The question here is what share of Mg replaced by Cd brings the volume per atom of MgCu2 (I4_1/amd) to 14.197 Å³, to within 0.009 Å³. Calculations with r2SCAN in GPAW 26.7.0 answer it. The runs are limited to the following settings: 0, 25, 50, 75 and 100 %.

Run 1 at 0 % comes out at 14.178 Å³. First run: an extreme setting, and the value is too low. There is nothing further out in that direction, so the search moves the other way. 50 % gives 14.224 Å³. A linear estimate gives about 21 %. The closest available setting is 25 %, with 14.200 Å³. That meets the target of 14.197 Å³: 25 % gives 14.200 Å³, after three runs in total.